# Tuning GaIn3As2P2 (Cm) to a chosen mean nearest-neighbour distance by varying the biaxial strain in the (001) plane

For GaIn3As2P2 (Cm), we look for the biaxial strain in the (001) plane at which the mean nearest-neighbour distance comes to 2.4902 Å within 0.0020 Å. All runs use PBEsol and are done in Quantum ESPRESSO. Runs can be done at 0, +1.5, +3 and +4.5 %, but not at any setting in between or beyond.

Our starting point is 0 %, which gives 2.4768 Å. The current result is too low. Given that stretching a crystal usually moves its atoms apart, the setting +3 % is the sensible next step, and it yields 2.5029 Å.

A linear estimate from the last two runs points to about +1.5 %. We use +1.5 %, the nearest setting we can run, and obtain 2.4894 Å. That falls close enough to 2.4902 Å, and the search is done.